This protocol describes a search through 9 crystals that contain gallium for a density of 4.83 g/cm³, within 0.10 g/cm³. The candidates are calculated one by one with VASP at the r2SCAN level.

The table below lists the mean atomic mass of each candidate, which is already known.

| candidate | structure | mean atomic mass (u) |
|---|---|---|
| GaInN2 | P-4m2 | 53.14 |
| ScAl2GaN4 | P4/mmm | 28.08 |
| AlGaInBiSb4 | Ama2 | 113.44 |
| AlGaIn3N5 | R3m | 51.12 |
| Sc2GaInSe6 | P-3m1 | 74.83 |
| GaAlP2 | Pmc2_1 | 39.66 |
| Sc3GaH12 | R-3m | 13.54 |
| TiGaAu2 | Heusler | 127.88 |
| AlGa2InAs4 | Pm | 72.62 |

Among crystals that contain gallium, a higher mean atomic mass mostly goes with a higher density, as earlier results show. We use this to choose which candidate to calculate.

1. The first calculation, for GaInN2, gives 6.57 g/cm³.
2. Too high. The next candidate should have a lower mean atomic mass, so we take ScAl2GaN4, whose mean atomic mass is 28.08 u. Result: 4.92 g/cm³.

That meets the target of 4.83 g/cm³, so the search stops with this crystal.